For Li3Sb (P6_3/mmc), the aim is a band gap of 1.704 eV within 0.009 eV, reached by varying the biaxial strain in the (0001) plane. The runs use PBE0@PBE in GPAW. All structures had been relaxed with PBEsol prior to the calculations reported here. Runs can be carried out at 0, +1.2, +2.4 and +3.6 %, and at no other setting.

A first calculation at 0 % yields 1.525 eV. The value from the first run, made at the end of the available range, is too low. The search accordingly moves to the settings that remain on one side, beginning with +1.2 %, which gives 1.591 eV.

A linear estimate from the last two results places the target near +3.3 %. The closest setting available, +3.6 %, yields 1.705 eV. This value lies within the tolerance of the target, so the search stops here.

The table below collects the runs described above in chronological order.

```json
[
  {"strain (%)": 0, "band gap (eV)": 1.525},
  {"strain (%)": 1.2, "band gap (eV)": 1.591},
  {"strain (%)": 3.6, "band gap (eV)": 1.705}
]
```